# Candidates among crystals that contain oxygen for a set band gap

The search covers 12 crystals that contain oxygen. The goal is a band gap within 0.200 eV of 2.915 eV, computed with TPSS in VASP for one candidate after another. The geometries come from a prior relaxation with r2SCAN.

The table lists the known mean atomic mass of every candidate.

| candidate | mean atomic mass (u) |
|---|---|
| Hf2SnO6 (P-3m1) | 63.5 |
| Li14P2N6O3 (P-3) | 11.6 |
| TaAsO (P2_1/c) | 90.6 |
| HfVO4 (P4/mmm) | 48.9 |
| Y2O3 (Pbcn) | 45.2 |
| K2BaMgP2O8 (P-3m1) | 30.7 |
| CdRh2O4 (spinel) | 54.6 |
| LaYAl2O6 (Imm2) | 37.8 |
| GaCd2AuO4 (Aem2) | 69.4 |
| Mg2Zn3CdO6 (Pmmm) | 37.8 |
| Hf2NbVO8 (Cmm2) | 52.4 |
| Ba2YTaO6 (P4/mmm) | 64.1 |

Among crystals that contain oxygen, a higher mean atomic mass has mostly gone with a smaller band gap in earlier results, and the search uses this.

1. Li14P2N6O3 is calculated first and gives 3.908 eV.
2. To bring the value down, the next choice has a higher mean atomic mass: K2BaMgP2O8, with 30.7 u, giving 5.755 eV.
3. K2BaMgP2O8 goes against the rule of thumb, since its result lies further from the target. The mean atomic mass alone does not decide the outcome. To bring the value down, the next choice has a higher mean atomic mass: Hf2SnO6, with 63.5 u, giving 2.807 eV.

This crystal is the one that was looked for, so the search ends after three runs.